This entry tracks the search for the biaxial strain in the (010) plane that brings the volume per atom of ZrHfTi2N4 (Pmmm) to 10.81 Å³, within 0.02 Å³, using SevenNet-l3i5 calculations in SevenNet. Runs exist for -0.8, 0, +0.8 and +1.6 % and for no other settings.

The first run, at 0 %, gives 10.95 Å³. The value so far is too high. Since stretching a crystal usually gives it more volume, the next setting to try is -0.8 %, which gives 10.82 Å³. That result is within the tolerance, which ends the search.